The question was at which pressure the Fermi velocity of Ru (hcp) reached 6.700 ×10⁵ m/s, within 0.010 ×10⁵ m/s. I answered it with calculations using LDA in SIESTA 5.4.2. The calculations could only be run at 0, 2.5, 5, 7.5 and 10 GPa.

The starting point was 7.5 GPa, and the run there gave 6.858 ×10⁵ m/s. The value was above the target, but a single run gave no direction, so I tried 2.5 GPa as well. That gave 6.759 ×10⁵ m/s. The last two runs, joined by a straight line, pointed to about −0.5 GPa. The closest setting I could use was 0 GPa, and it gave 6.707 ×10⁵ m/s. Since that was close enough to 6.700 ×10⁵ m/s, no further runs were needed.